## K2SeBr6 (Fm-3m): minimum direct gap controlled by pressure

Calculations with r2SCAN, carried out in VASP 6.6.1, are used to find the pressure that brings the minimum direct gap of K2SeBr6 (Fm-3m) to 2.111 eV, within 0.007 eV. Runs exist for 0, 1, 2 and 3 GPa only.

Starting at 0 GPa yields 2.249 eV. Too high a value at the very first setting, which lies at one end of the range, leaves settings on one side only. Of these, 1 GPa is tried next and gives 2.190 eV. A straight line through the last two runs reaches the target at about 2.3 GPa. The nearest available setting is 2 GPa, which gives 2.143 eV. The last two runs, joined by a straight line, point to roughly 2.7 GPa. 3 GPa is the closest setting available and yields 2.108 eV. Here the result is close enough to 2.111 eV to fall within the tolerance, which ends the search.